For ZnAgPt2 (Pmmm), the aim is to find the biaxial strain in the (100) plane at which the in-plane stress comes to −2.2 GPa within 0.4 GPa. Calculations with optB88-vdW, carried out in SIESTA 5.4.2, settle the matter. Runs are possible at no settings other than -2, -1, +1 and +2 %, so the question can be answered only to within the spacing of this set.

A first calculation at +1 % yields 1.9 GPa. It is known that more stretching needs more tensile stress. With the current value too high, this fixes the side on which the search must continue, and the run with −2 % returned −4.2 GPa.

On a linear estimate based on the last two runs the target lies at roughly −1.0 %. Of the settings available, −1 % comes closest, and there the result is −2.4 GPa. The result falls within the tolerance of the target, and the search is complete after three runs.

The runs described above are collected in the following table in the order in which they were carried out.

```json
[
  {"strain (%)": 1, "in-plane stress (GPa)": 1.9},
  {"strain (%)": -2, "in-plane stress (GPa)": -4.2},
  {"strain (%)": -1, "in-plane stress (GPa)": -2.4}
]
```